Question: at what thickness of a hydrogen-capped film with (11-20) faces is the minimum direct gap of SiGe3 (R3m) equal to 2.5 eV, within 0.1 eV? Method: MS2 calculations with GPAW 26.7.0. The structures themselves were relaxed with r2SCAN, not with the method used for the values. The choice is limited to 4, 6, 7.9 and 9.9 Å, the only settings at which runs can be made.

The search begins at 9.9 Å, which gives 1.3 eV. The first result, taken at an end of the range, was too low. That leaves settings on one side only, so we go on with 6 Å, which yields 1.8 eV. Closer, but not there yet, so the next run goes on to 4 Å: 2.5 eV. This is within the tolerance, so the search stops here.